# Finding the pressure that gives Ti6TaVC4 (Cm) a desired density

This section seeks the pressure at which Ti6TaVC4 (Cm) attains a density of 6.225 g/cm³, to within 0.020 g/cm³, using SevenNet-0 as implemented in SevenNet 0.13.0. Calculations are available only at 0, 3, 6 and 9 GPa, so the answer can be given only in terms of these settings.

A first calculation at 0 GPa gives a value of 5.971 g/cm³. It is established that pressure raises the density. As the value found up to this point is too low, the search continued at 3 GPa, where the calculation gave 6.100 g/cm³. From a straight line through the last two results, the target should be reached at about 5.9 GPa, and the run at the nearest available setting, 6 GPa, yields 6.223 g/cm³. This meets the target: at 6 GPa the value is 6.223 g/cm³, reached after three runs in total.